## Picking a crystal by its minimum optical phonon frequency from crystals of three elements

Suppose we need a minimum optical phonon frequency of 52.6 cm⁻¹, within 4.0 cm⁻¹, and have 11 crystals of three elements to choose from. Using PET-OMAD-S in UPET, we calculate the minimum optical phonon frequency of one candidate after another. This table lists the known mean atomic mass of each candidate.

| candidate | structure | mean atomic mass (u) |
|---|---|---|
| LiOsO3 | R3c | 49 |
| MgCdS2 | R3m | 50 |
| BaPbO3 | Imma | 79 |
| TlSbTe2 | R-3m | 145 |
| Ba2NCl | R-3m | 81 |
| WSiN2 | P3m1 | 60 |
| GaBAs2 | R3m | 58 |
| ZrZnAg2 | Heusler | 93 |
| Al2CS | R-3m | 25 |
| Pb6Te5Se | C2/m | 163 |
| LiZnSb | P6_3mc | 65 |

We can use a trend from earlier results: in crystals of three elements, a higher mean atomic mass usually comes with a lower minimum optical phonon frequency.

First comes Al2CS: 105.4 cm⁻¹. Too high. We pick a crystal with a higher mean atomic mass, BaPbO3 (79 u), and get 59.1 cm⁻¹. This lies above the target. A crystal with a higher mean atomic mass comes next, namely Ba2NCl (81 u), and the result is 63.8 cm⁻¹. This is a step in the wrong direction: Ba2NCl breaks the rule of thumb. More than mean atomic mass matters here, and we keep looking. Since the value is too high, the next candidate has a higher mean atomic mass: TlSbTe2 with 145 u, giving 52.6 cm⁻¹. That meets the target: TlSbTe2 gives 52.6 cm⁻¹. The search took four runs.